Among 10 crystals that contain zirconium, one with a transverse speed of sound of 3.31 km/s, within 0.09 km/s, was sought. Each candidate was calculated in turn with SevenNet-l3i5 in SevenNet. The mean atomic mass of every candidate was already known and is listed below.

| candidate | structure | mean atomic mass (u) |
|---|---|---|
| Ca2ZrTiO6 | C2/m | 31.5 |
| ZrNiP | P-62m | 60.3 |
| ZrIr3B2 | P6/mmm | 114.9 |
| ZrO2 | P2_1/c | 41.1 |
| ZrHfTiNbO8 | P2 | 44.9 |
| ZrSnSe3 | R3m | 89.4 |
| ZrNiSi2 | Pmn2_1 | 51.5 |
| ZrHfCN | P3m1 | 73.9 |
| ZrNb2Co7Mo3 | R3m | 75.2 |
| CaZrAu2Sn2 | R3m | 127.1 |

Candidates were chosen using a trend seen in earlier results for crystals that contain zirconium, where a higher mean atomic mass mostly came with a lower transverse speed of sound.

1. First, CaZrAu2Sn2 was calculated, giving 1.51 km/s.
2. The result was below the target, and the next candidate was chosen with a lower mean atomic mass. This was ZrHfCN (73.9 u), which gave 3.51 km/s.
3. The straight line through the two latest results met the target at a mean atomic mass of about 79.2 u, and ZrNb2Co7Mo3, at 75.2 u, was the nearest candidate left. It gave 2.68 km/s.

The search closed without a result. From the values obtained and the rule that guided the choice of candidates, the mean atomic mass sought lay between 73.9 u and 75.2 u. Of the candidates still untried, none fell between these limits. Among the crystals computed, ZrHfCN was closest, at 3.51 km/s.